This section seeks the volume per atom that brings the pressure of BaS (zinc blende) to 2.0 GPa, within 0.2 GPa. The calculations are done with r2SCAN in the unnamed code. Only the settings 40.977, 42.285, 43.471, 43.592, 44.9 and 46.208 Å³ were available for the runs.

First, 42.285 Å³ is tried, giving 0.9 GPa. It is known that a smaller volume means a higher pressure. With the present value too low, the next run therefore uses 40.977 Å³, which yields 2.0 GPa. The tolerance is satisfied at this point, which concludes the search.